At what biaxial strain in the (0001) plane does the density of Co2RhRu (P3m1) reach 10.729 g/cm³, to within 0.020 g/cm³? We answer this with calculations using PET-OMat-S in UPET 0.3.1. It should be borne in mind that the computations are limited to -1.5, -0.75, 0, +0.75 and +1.5 %.

Starting at 0 %, the result is 10.610 g/cm³. Our value is too low at this stage. Since stretching a crystal usually lowers its density, the next setting to try is −1.5 %, and it gives 10.833 g/cm³.

From a linear estimate, about −0.80 % should hit the target. The closest available setting is −0.75 %, and its result is 10.719 g/cm³. We are within the tolerance, so the search is complete.